Among 16 crystals of space group Pm, the aim is to find one whose volume per atom equals 11.95 Å³ to within 0.80 Å³. Candidates are calculated one after another with PBEsol in VASP.

For all candidates, the mean atomic mass is already available, as listed below.

```
candidate      mean atomic mass (u)
MgCdCu4Si2Se8                  67.4
Sc3Al3GaBN8                    25.5
AlAg                           67.4
NbPt4W6Mo                     172.7
AlGaB4N6                       18.7
HfSi4PbN8                      43.6
SiC3N4                         15.0
Ga4SbAs2P                      72.7
Al7GaP4N4                      27.4
K8Si3SnO12                     29.5
NiCu5Sn2                       76.7
La3YSc4O12                     43.9
Ti2NiWSi4                      56.3
GaIn2SbAsP                     87.8
CuAg3Sb4S8                     70.7
GaSbTe2S                       95.7
```

Among crystals of space group Pm, a higher mean atomic mass mostly goes with a larger volume per atom, according to earlier results. The search makes use of this.

For Ga4SbAs2P, the first candidate, the calculation gives 23.43 Å³. This result is too high, so the next candidate has a lower mean atomic mass: SiC3N4, with 15.0 u. It gives 7.44 Å³. A linear estimate from the last two results puts the target near a mean atomic mass of 31.3 u. The nearest remaining candidate is K8Si3SnO12 (29.5 u), which yields 14.87 Å³. A straight line through the last two results places the target at a mean atomic mass of about 23.8 u. Of the remaining candidates, Sc3Al3GaBN8 comes closest with 25.5 u, and it gives 11.40 Å³. At 11.40 Å³, the result for Sc3Al3GaBN8 satisfies the target, and the search ends here.